Matching a chosen heat capacity at 300 K within a set of crystals of space group Pm-3m

Goal of this workflow: among 9 crystals of space group Pm-3m, find one whose heat capacity at 300 K is within 0.20 J/(K·mol of atoms) of 25.83 J/(K·mol of atoms). The candidates are calculated one at a time in UPET at the PET-OMAD-S level. Here is the volume per atom for each candidate, as found in earlier calculations.

```
candidate  volume per atom (Å³)
Ta3NbC4                  10.960
Na4IBr3                  27.979
Lu3InC                   21.063
Sr3CaF8                  15.231
Li4BrCl3                 17.226
YRh3C                    13.975
ScHf3N4                  11.271
ScZr3N4                  11.597
ScTi3N4                   9.653
```

Among crystals of space group Pm-3m, a larger volume per atom has mostly gone with a higher heat capacity at 300 K in earlier results, and the search uses this to choose candidates.

1. First up is Sr3CaF8. The calculation gives a heat capacity at 300 K of 23.25 J/(K·mol of atoms).
2. That is too low, so we move to a crystal with a larger volume per atom: Lu3InC, at 21.063 Å³. It gives 23.19 J/(K·mol of atoms).
3. For Lu3InC, the value went the wrong way despite the rule of thumb. The volume per atom does not tell the whole story. Since we fell short, the next choice is Na4IBr3, with a larger volume per atom of 27.979 Å³. Its result is 25.89 J/(K·mol of atoms).

The result lies within the tolerance, which makes this crystal the answer.